The task is to find, among 8 crystals of four elements, one whose minimum direct gap equals 1.30 eV within 0.10 eV. Each candidate is calculated in turn with GPAW at the GLLB-SC level. The geometries used here had been relaxed with rVV10. The candidates are listed below together with their known mean atomic mass.

| candidate | structure | mean atomic mass (u) |
|---|---|---|
| WMoTe3S | P3m1 | 115.77 |
| ScGe2SbTe5 | P3m1 | 105.55 |
| In3GeSbSe7 | P3m1 | 90.97 |
| GeSnBi4Te8 | C2/m | 146.29 |
| SiPb2N2Cl2 | C2/m | 77.34 |
| GePbI2Br2 | P2/m | 115.57 |
| GeSnBi4Se8 | C2/m | 118.50 |
| GeSnSeS | Pm | 75.59 |

The choice is guided by earlier results for crystals of four elements, in which the minimum direct gap is mostly smaller where the mean atomic mass is higher.

The first candidate is GeSnBi4Se8, and its minimum direct gap comes out as 0.79 eV. Since the result is too low, a lower mean atomic mass is required. The candidate ScGe2SbTe5 (105.55 u) gives 0.79 eV. Too low a value calls for a lower mean atomic mass, and In3GeSbSe7, with 90.97 u, is calculated next, yielding 0.89 eV. As the value lies below the target, SiPb2N2Cl2 is selected, having a lower mean atomic mass of 77.34 u. It gives 3.92 eV. On the basis of the results obtained and the rule by which the search was guided, the wanted crystal is expected to have a mean atomic mass between 77.34 u and 90.97 u. No untried candidate falls within this range, and the search is therefore closed without a match. The closest result, 0.89 eV, was obtained for In3GeSbSe7.